Choosing the biaxial strain in its plane for a desired mean nearest-neighbour distance in ScSbTeSe2 (single layer)

The aim of this search is to find the biaxial strain in its plane at which the mean nearest-neighbour distance of ScSbTeSe2 (single layer) reaches 2.866 Å, within 0.001 Å. The question is answered with RPBE calculations in Quantum ESPRESSO 7.5. It should be kept in mind that the runs are restricted to the settings 0, +0.5, +1 and +2 %.

The initial run is made at 0 % and gives 2.846 Å.

So far the value is too low. Since stretching a crystal usually moves its atoms apart, the next setting should lie on the side that corrects this, and +0.5 % was chosen. It gave 2.851 Å.

Drawing a straight line through the last two runs places the target near +2.00 %. The closest setting that can be used is +2 %, and there the result is 2.866 Å.

This is within the tolerance, and the search ends here after three runs.